Strain along [11-20] under uniaxial stress as a route to a target density in WMoSe3S (P3m1)

At what strain along [11-20] under uniaxial stress does the density of WMoSe3S (P3m1) reach 8.13 g/cm³ within 0.01 g/cm³? Runs with GFN1-xTB in tblite settle this. Calculations are available only at -1.6, -0.8, 0, +0.8 and +1.6 %, so the answer must be chosen from these settings.

The search begins at 0 % with a value of 8.09 g/cm³. Because stretching a crystal usually lowers its density, a value that is too low calls for a move to -0.8 %. That setting gives 8.13 g/cm³. With 8.13 g/cm³ at -0.8 %, the target of 8.13 g/cm³ is met after two runs.